The aim is to find which of 11 crystals of four elements has a Young's modulus of 246.97 GPa, within 5.00 GPa. The Young's modulus is calculated with SevenNet-0 in SevenNet, one candidate at a time.

Earlier calculations provide the volumes per atom below for the candidates.

```
candidate,structure,volume per atom (Å³)
MgHf2ZnO6,R3,11.786
Ba2TiPbO6,Fm-3m,14.681
Cd2SiGeO6,R3,11.279
LuAg2RuO4,C2/m,14.461
GdCN2F,Cmcm,12.493
Na2GaCoO4,P-3m1,10.616
Na2MnZnSb2,P-4m2,25.081
La4PClO4,C2/m,20.558
HfSiN2O,Cm,14.324
Zn2InAgS4,I-42m,22.622
HfZn2SiO6,R3,10.254
```

In crystals of four elements, earlier results link a larger volume per atom mostly to a lower Young's modulus. This trend guides which candidate comes next. We start with GdCN2F, which gives 99.60 GPa. The result is too low. Next is Na2GaCoO4, whose volume per atom is smaller (10.616 Å³), giving 105.05 GPa. This is too low, so a crystal with a smaller volume per atom is next: HfZn2SiO6, at 10.254 Å³. It gives 247.17 GPa. The result meets the target of 246.97 GPa within tolerance, and the search ends with this crystal after three runs.